At which biaxial strain in the (10-10) plane does the volume per atom of NbVPC (P-6m2) reach 12.354 Å³, within 0.030 Å³? We answer this with calculations using PET-MAD-S 1.6 in UPET. The runs are limited to -2.4, -1.6, -0.8 and 0 %.

The first setting tried is 0 %. It yields 12.398 Å³. The last result was too high. The next step follows from the fact that stretching a crystal usually gives it more volume. We therefore try -1.6 %. The run gives 12.152 Å³. The target lies between the results at -1.6 % and 0 %. So the next run is at -0.8 %, between the two. It gives 12.273 Å³. The target, 12.354 Å³, falls between the results for -0.8 % and 0 %. No setting lies between these two. Neither result is close enough. The best available is 0 %, which gives 12.398 Å³. Linear interpolation puts the target at about -0.28 %.